Share of Ge replaced by Ti and the Poisson's ratio of Ge2N2O (Cmc2_1)

Question: at which share of Ge replaced by Ti does the Poisson's ratio of Ge2N2O (Cmc2_1) reach 0.329, within 0.007? Answered by calculations with HSE06 in the unnamed plane-wave code. Given: calculations can be carried out at 25, 50, 75 and 100 % and at no intermediate or further setting.

Run 1 (100 %): 0.366.

Since the first run already sat at an end of the range and came out too high, every remaining candidate lies on one side of it. Next: 50 %. Result: 0.310.

The last two runs, joined by a straight line, put the target near 67 %. Run at 75 %, the closest available: 0.343.

Search ended without a match. Adjacent settings 50 % and 75 % bracket 0.329, yet neither is within the tolerance. The nearer result is that of 75 %, 0.343. By linear interpolation, the target would be reached at about 64 %.